## Finding the strain along [110] under uniaxial stress at which AlP (zinc blende) reaches a target band gap

The task is to find the strain along [110] under uniaxial stress at which AlP (zinc blende) has a band gap of 2.005 eV, to within 0.030 eV. Calculations with HSEsol, performed in VASP, provide the answer. The crystal structures had been relaxed with PBEsol before these calculations. Only the settings -4.5, -3, -1.5 and 0 % can be used in the calculations.

The run at 0 % serves as a starting point and gives 2.215 eV. An initial value above the target, obtained at the limit of the range, left settings on only one side to try. Next was -3 %: 1.923 eV. From the last two runs, a linear estimate gives about -2.2 %. The next run is made at -1.5 %, the setting closest to it, with the result 2.076 eV. Since -3 % and -1.5 % are neighbouring settings whose results bracket the target of 2.005 eV, and neither result is within the tolerance, no available setting satisfies the condition. The nearest result is 2.076 eV, obtained with -1.5 %. By linear interpolation the target corresponds to about -2.2 %.